In this protocol the isotopically pure lattice thermal conductivity at 300 K of 14 crystals that contain lithium is calculated one crystal after the other with PBEsol in VASP until one of them reaches 14 W/(m K) within 1 W/(m K).

The following table lists the transverse speed of sound of each candidate, as known from earlier calculations.

```
candidate      structure  transverse speed of sound (km/s)
BaLiAs             P-6m2                               2.3
Li8SeS3            Pm-3m                               3.9
Li2Te       antifluorite                               2.3
NaLi2LaSb2         P-3m1                               2.6
LiAlO2          P4_12_12                               4.4
LiBePS4              I-4                               3.0
Li3Bi              Fm-3m                               2.1
Li2CuSb            F-43m                               2.7
NaLi2As          Heusler                               3.1
LiAlGeO4             I-4                               3.2
LiPbBO4              I-4                               2.4
BaCaLi2Sb2         P-3m1                               2.6
Li6PIO5            F-43m                               3.4
KLiSe             P4/nmm                               2.4
```

The choice of candidate follows a trend seen in earlier results for crystals that contain lithium: where the transverse speed of sound is higher, the isotopically pure lattice thermal conductivity at 300 K is mostly higher as well.

The calculation for BaLiAs, the first candidate, yields 3 W/(m K).

Since the result lies below the target, we turn to a crystal with a higher transverse speed of sound, namely LiAlO2 at 4.4 km/s. It gives 17 W/(m K).

The straight line through the last two results hits the target near 4.0 km/s in transverse speed of sound. Of the crystals left, Li8SeS3 is nearest, with 3.9 km/s. It comes out at 8 W/(m K).

The search ends here without a match. Judging from the results so far and the rule that guided the selection, the sought crystal should have a transverse speed of sound between 3.9 km/s and 4.4 km/s, yet none of the untried candidates falls within that interval. The closest result was that of LiAlO2, with 17 W/(m K).